We look for a refractive index of 3.270, within 0.050, among 12 crystals that contain boron, calculating one candidate at a time with PBEsol in the unnamed plane-wave code.

From earlier calculations we already know the band gap for each candidate:

| candidate | structure | band gap (eV) |
|---|---|---|
| BN | zinc blende | 4.298 |
| CuBC4N4 | P-43m | 3.321 |
| Y2ScBN4 | Cm | 1.697 |
| NaBF4 | Cmcm | 7.934 |
| LiPbBO4 | I-4 | 1.410 |
| LiGeBO4 | I-4 | 4.632 |
| GaBP2 | Cm | 0.819 |
| Al2GaB5N8 | Pm | 3.916 |
| GaAg2BSe2S2 | C2 | 1.139 |
| B3P2N | Cmc2_1 | 1.601 |
| TaBO4 | I4_1/amd | 3.586 |
| BAs | wurtzite | 1.018 |

Among crystals that contain boron, a larger band gap mostly goes with a lower refractive index, according to earlier results. This helps us choose.

Starting with CuBC4N4, we get a refractive index of 1.807. This lies below the target. A crystal with a smaller band gap comes next, namely GaBP2 (0.819 eV), and the result is 3.300. This is the crystal we were looking for.